We look for the strain along [100] under uniaxial stress that brings the volume per atom of CoPdSi2 (P2_1) to 12.22 Å³, within 0.01 Å³, calculating each setting with PBEsol in GPAW 26.7.0. We can only run the calculations at -2.4, -1.2, 0, +1.2 and +2.4 %.

At +2.4 %, the first result is 12.32 Å³. Our value is too high, and stretching a crystal usually gives it more volume. The search therefore moves to +1.2 %, where we get 12.29 Å³. Following a straight line through the two latest results, the target should lie near −1.6 %. The run at −1.2 %, the nearest setting, gives 12.22 Å³. The result matches the target within the tolerance, so we stop here.